To find which of 12 films that contain gallium has a surface energy of 0.88 J/m² within 0.04 J/m², I calculated the surface energy for one candidate at a time with PBEsol in Quantum ESPRESSO 7.5. Here are the mean nearest-neighbour distances of the candidates, taken from calculations done before:

| candidate | crystal structure | film | mean nearest-neighbour distance (Å) |
|---|---|---|---|
| ScGaO3(10-10) | P6_3/mmc | 11.4 Å | 1.969 |
| GaP(110) | zinc blende | 11.6 Å | 2.336 |
| GaInSbAs(11-20) | P3m1 | 8.6 Å | 2.533 |
| ScGaHgO4(11-20) | R3m | 8.3 Å | 1.978 |
| AlGaPN(010) | Cm | 8.7 Å | 1.999 |
| GaInO3(001) | C2/m | 11.8 Å | 1.895 |
| GaInSbN(11-20) | R3m | 5.8 Å | 2.134 |
| GaN(110) | zinc blende | 8.0 Å | 1.902 |
| AlGaIn2N4(11-20) | R3m | 5.0 Å | 1.936 |
| Ga2InAs2P(100) | I-4m2 | 8.1 Å | 2.431 |
| Ga2O3(100) | C2/m | 11.9 Å | 1.869 |
| MgGaN(100) | P4/nmm | 7.9 Å | 1.931 |

Looking at earlier results for films that contain gallium, the ones with a larger mean nearest-neighbour distance mostly show a lower surface energy, so the mean nearest-neighbour distance serves as a guide in the choice. The calculation for GaInSbN(11-20), the first candidate, gives 0.49 J/m². We are below the target, so I chose AlGaIn2N4(11-20), which has a smaller mean nearest-neighbour distance (1.936 Å). The calculation gives 1.61 J/m². Drawing a straight line through the last two points, the target sits near a mean nearest-neighbour distance of 2.065 Å. The closest remaining crystal is AlGaPN(010), at 1.999 Å, which gives 0.81 J/m². A straight line through the last two results puts the target at a mean nearest-neighbour distance of about 1.993 Å. Of the remaining candidates, ScGaHgO4(11-20) comes nearest (1.978 Å), and it gives 0.74 J/m². Contrary to the rule of thumb, ScGaHgO4(11-20) ends up further from the target, so other things besides the mean nearest-neighbour distance matter. To bring the value up, the next candidate needs a smaller mean nearest-neighbour distance. That is ScGaO3(10-10), with 1.969 Å, which gives 0.88 J/m². So this crystal is the one, found after five runs.